This memo records a search for the biaxial strain in the (001) plane at which K2Se (antifluorite) reaches a density of 2.26 g/cm³, give or take 0.01 g/cm³. All runs use PBE+D3+SOC in SIESTA. I can run the calculation at 0, +1.2, +2.4 and +3.6 % and at no other setting.

Starting point: 0 %, with a result of 2.30 g/cm³.

The value so far is too high. Since stretching a crystal usually lowers its density, I moved to +2.4 %, which gave 2.23 g/cm³.

A linear estimate from the last two points puts the target near +1.4 %. I ran the closest setting, +1.2 %, and got 2.26 g/cm³.

This is close enough to the target of 2.26 g/cm³, and the search ends after three runs.

I list the runs here in the sequence in which I carried them out.

| strain (%) | density (g/cm³) |
|---|---|
| 0 | 2.30 |
| 2.4 | 2.23 |
| 1.2 | 2.26 |